The question is at which pressure the lattice parameter c of Co2Cu (I4/mcm) reaches 4.443 Å, within 0.004 Å. Calculations with PET-OMat-S in UPET answer it. The only settings that can be computed are 0, 3, 6, 9 and 12 GPa.

A first calculation at 0 GPa yields 4.528 Å. The last value was too high. It is known that pressure usually shortens the lattice parameters. We therefore try 3 GPa. With this setting the result is 4.503 Å. The last two runs define a straight line. That line meets the target at about 10.2 GPa. The next run is at the nearest available setting, 9 GPa, and gives 4.460 Å. A straight line through the last two runs reaches the target at about 11.4 GPa. The nearest available setting is 12 GPa. It gives 4.440 Å. That meets the target of 4.443 Å. No further runs are needed.